### Finding the strain along [010] under uniaxial stress that gives MoB (Cmcm) a chosen transverse strain

For MoB (Cmcm), we search for the strain along [010] under uniaxial stress that gives a transverse strain of -0.424 % within 0.040 %. The calculations use r2SCAN+D3(BJ)-ATM in the unnamed plane-wave code. The available settings are -1.6, -0.8, +0.8 and +1.6 %, and no others.

Our first run uses +0.8 % and returns -0.219 %. The value so far is too high. Since a crystal that is stretched in one direction usually shrinks across it, the next run moves to +1.6 %, which gives -0.439 %. This is close enough to the target of -0.424 %, which ends the search after two runs.